Here we search among crystals. There are 10 crystals that contain ruthenium to choose from. We want a density of states near the Fermi level of 0.88 states/eV per atom (within 0.02 states/eV per atom). Each calculation uses CP2K with rev-vdW-DF2 and covers one candidate. The crystal structures were relaxed beforehand, with PBEsol. The table below lists the mean atomic mass of each candidate. These values are already known.

```
candidate	mean atomic mass (u)
RuOsB4 (Pmm2)	55.8
Al2Ru (P4/mmm)	51.7
HfTiRuN3 (Imm2)	61.6
Ru2N (I4_1/amd)	72.0
CoNiRuGe6 (Imm2)	72.7
ZnPdRuPb (P4mm)	120.0
IrRu (R-3m)	146.6
ZrNb2RuN4 (P-6m2)	54.3
TaNbRu2 (P4/mmm)	119.0
CoRuSiGe (P4mm)	65.2
```

In earlier results for crystals that contain ruthenium, mean atomic mass and density of states near the Fermi level mostly rise together. So we pick candidates by their mean atomic mass.

We begin with HfTiRuN3. Its calculated density of states near the Fermi level is 0.38 states/eV per atom. With the result below the target, the search moved to TaNbRu2, whose mean atomic mass is higher at 119.0 u, and obtained 0.87 states/eV per atom. This crystal meets the target, 0.88 states/eV per atom, and we stop after two runs.